Which share of Ga replaced by Al brings GaSb (zinc blende) to the desired lattice parameter a

The task was to determine the share of Ga replaced by Al that brings the lattice parameter a of GaSb (zinc blende) to 6.277 Å within 0.002 Å. I used revPBE in SIESTA for this. Runs are possible only at the following settings: 0, 25, 50, 75 and 100 %.

A first run at 25 % gave a value of 6.301 Å. The result is too high, but a single run cannot indicate the direction. A second run at 75 % gave 6.284 Å. A linear estimate based on the last two runs gives about 96 %, so I took the nearest available setting, 100 %. It gave 6.278 Å. As this is within the tolerance, no further runs were needed. The search took three runs in total.